### Finding the pressure at which Hg2BiBr (R-3m) reaches a given Fermi velocity

For Hg2BiBr (R-3m), the Fermi velocity depends on the pressure. Using PBEsol in VASP, we search for the pressure that gives 6.8 ×10⁵ m/s, within 0.1 ×10⁵ m/s. The crystal structures were relaxed beforehand with PBE. Consider only 0, 2, 4 and 6 GPa, since runs at any other setting are not possible here.

Start with 0 GPa. The result is 5.7 ×10⁵ m/s. At the outermost setting the value is too low. The remaining candidates all lie on one side, and the next is 4 GPa. This run gives 6.5 ×10⁵ m/s.

Drawing a straight line through the last two results puts the target near 5.5 GPa. The closest setting available is 6 GPa. It gives 6.8 ×10⁵ m/s. The value is accepted. In total, three runs were made.